## Search over biaxial strain in the (0001) plane for a target strain normal to the plane of CeYCo6B4 (P6/mmm)

Goal: the biaxial strain in the (0001) plane at which the strain normal to the plane of CeYCo6B4 (P6/mmm) reaches −1.6 %, within 0.3 %. Calculations use PBEsol in the unnamed plane-wave code. The choice is limited to -3, -1.5, +1.5 and +3 %. Runs at other settings are not possible.

The search starts at −1.5 %, which gives 1.5 %.

The value so far is too high. It is known that a crystal that is stretched in a plane usually gets thinner across it. So the next setting is +1.5 %. It gives −1.5 %. This lies within the tolerance. The search ends.